Using PET-OMat-S in UPET, we work through 12 crystals of three elements, one at a time, in search of a longitudinal speed of sound of 3.728 km/s within 0.200 km/s.

Previous calculations already determine the mean nearest-neighbour distance for every candidate, which the table summarises.

| candidate | structure | mean nearest-neighbour distance (Å) |
|---|---|---|
| Lu2Ga8Cu | P4/mmm | 2.76 |
| Sc5GaN6 | C2/m | 2.22 |
| SiGe7Sn2 | Imm2 | 2.52 |
| TaNbW2 | C2/m | 2.78 |
| Mn2FePt | Pmmm | 2.39 |
| ErScC4 | Pmmm | 1.88 |
| NbMoN | P3m1 | 2.13 |
| Ga2NiTe4 | P-42m | 2.56 |
| Ta4VN5 | P-6m2 | 2.20 |
| TaNbSb2 | Cm | 2.80 |
| Zr3CN2 | P-3m1 | 2.30 |
| ZnHgS2 | Cm | 2.42 |

The choice follows a trend from earlier results for crystals of three elements: where the mean nearest-neighbour distance is larger, the longitudinal speed of sound is mostly lower. For the first candidate, NbMoN, the calculation yields 6.242 km/s. Since the result is too high, the next candidate has a larger mean nearest-neighbour distance. We choose SiGe7Sn2 (2.52 Å) and obtain 4.465 km/s. A straight line through the last two results crosses the target at a mean nearest-neighbour distance near 2.68 Å. We therefore calculate Lu2Ga8Cu, whose mean nearest-neighbour distance of 2.76 Å is closest, and get 3.796 km/s. The value lies within the tolerance, so this is the crystal in question and no further candidates need checking.